Using PBEsol in PySCF 2.15.1, we calculate the minimum direct gap of 9 crystals of two elements one by one until one reaches 1.0 eV within 0.2 eV. Structures come from an earlier relaxation with PBE.

The mean atomic mass is available for all candidates:

| candidate | structure | mean atomic mass (u) |
|---|---|---|
| CdS | zinc blende | 72.23 |
| MgSe | rock salt | 51.64 |
| BN | wurtzite | 12.41 |
| ScN | P6_3/mmc | 29.48 |
| BP | wurtzite | 20.89 |
| Si3Ge | P-4m2 | 39.22 |
| AlP | R-3m | 28.98 |
| SiO2 | rutile | 20.03 |
| SnO2 | P3_221 | 50.24 |

Earlier results show that for crystals of two elements the mean atomic mass and the minimum direct gap mostly move in opposite directions: a higher mean atomic mass, a smaller minimum direct gap. The choice follows this rule.

Starting with SiO2, we obtain a minimum direct gap of 4.9 eV. Since the value is too high, we pick SnO2, whose mean atomic mass is higher at 50.24 u. The result is 1.8 eV. Linear estimate from the last two results: mean atomic mass about 58.04 u. Nearest remaining: MgSe, with 51.64 u, giving 2.2 eV. With MgSe, the value moved away from the target despite the guide, so mean atomic mass does not account for everything. Further candidates follow. Since the value is too high, we pick CdS, whose mean atomic mass is higher at 72.23 u. The result is 0.9 eV. This crystal fits the target within tolerance, so the search stops here.